### Finding the share of As replaced by Sb that gives In3As2P (Pmm2) the Debye temperature we want

We run SevenNet with SevenNet-l3i5 on In3As2P (Pmm2) and change the share of As replaced by Sb until the Debye temperature lands on 227.4 K, within 2.0 K. Here the calculations cover 25, 50, 75 and 100 % and no other settings.

At 100 %, our first calculation gives 190.7 K. Starting at an end of the range, we get a value that is too low. That leaves one direction to search in. 75 % comes next and gives 200.9 K. We take a linear estimate through the last two runs: about 10 %. The nearest available setting, 25 %, gives 227.3 K. That falls inside the tolerance around the target, and we are done after three runs.

The table below lists every run from above, in the order we ran them.

```
share replaced (%)  elastic Debye temperature (K)
100                                         190.7
75                                          200.9
25                                          227.3
```